Using PBEsol in VASP 6.6.1, we look for the strain along [001] under uniaxial stress at which Si2GeN4 (Pm) has a uniaxial stress of -1.899 GPa, give or take 0.400 GPa. The settings we can compute are limited to -1.6, -0.8, +0.8 and +1.6 %.

At -1.6 %, the first run gives -4.083 GPa. With the value too low at this point, the physics helps: more stretching needs more tensile stress. Following that, the next setting is +0.8 %, which gave 2.124 GPa. The linear estimate from the last two runs is about -0.76 %. The nearest setting we can use is -0.8 %, and it gives -2.073 GPa. That falls within the tolerance, which finishes the search after three runs.